Task: determine the biaxial strain in the (001) plane for which the volume per atom of CdCu3O4 (Pm) equals 11.923 Å³ to within 0.009 Å³, using PBEsol calculations in the unnamed plane-wave code. We may carry out runs at 0, +1.2, +2.4 and +3.6 % and at no intermediate or additional settings.

Run 1 at +1.2 %: 11.864 Å³. At present the value is too low. It is known that stretching a crystal usually gives it more volume, so the search moves to +3.6 %. This gives 11.978 Å³. Linearly, the target would lie at about +2.4 %. The closest setting available is +2.4 %. It gives 11.928 Å³. That is close enough to the target, so we stop here.